**The share of Sn replaced by Mg at which SnSe (rock salt) reaches a target mean nearest-neighbour distance**

To find where the mean nearest-neighbour distance of SnSe (rock salt) equals 3.0226 Å within 0.0100 Å, we vary the share of Sn replaced by Mg and calculate each setting with MACE-MPA-0 in MACE. We compute this quantity only at 0, 25, 50, 75 and 100 %.

We start at 50 % and obtain 2.9056 Å. This is too low, and a single run does not show which way to go, so we add a second run at 25 %, which gives 2.9705 Å. A linear estimate from the last two runs puts the target near 5 %, so we run at 0 %, the closest available setting, and obtain 3.0229 Å. This run satisfies the tolerance and completes the search.